The aim is to find the biaxial strain in the (001) plane that brings the static permittivity of LiBr (rock salt) to 17.28 within 0.10, using PBE calculations performed in Quantum ESPRESSO 7.5. The available runs are restricted to the settings -1, 0, +1 and +2 %.

The initial run is made at 0 % and gives 17.52. The result lies above the target. To establish the direction, a second calculation is carried out at −1 %, which yields 17.24. The result agrees with the target of 17.28 within the tolerance, so no further run is needed.